At which pressure does the minimum direct gap of ZrO2 (fluorite) reach 3.862 eV, within 0.007 eV? I answer this with PBE calculations in GPAW. The settings I can compute are limited to 0, 2.5, 5, 7.5 and 10 GPa.

Run one, at 2.5 GPa: 3.814 eV.

The value is below the target. To find the direction, I run a second point at 5 GPa, which gives 3.850 eV.

Right direction, but too short a step. I continue to 7.5 GPa and get 3.884 eV.

I found no setting that works. The target of 3.862 eV lies between the results for 5 GPa and 7.5 GPa, which are neighbours in the list, yet both miss the tolerance. Closest: 5 GPa, with 3.850 eV. Linear interpolation puts the target near 5.9 GPa.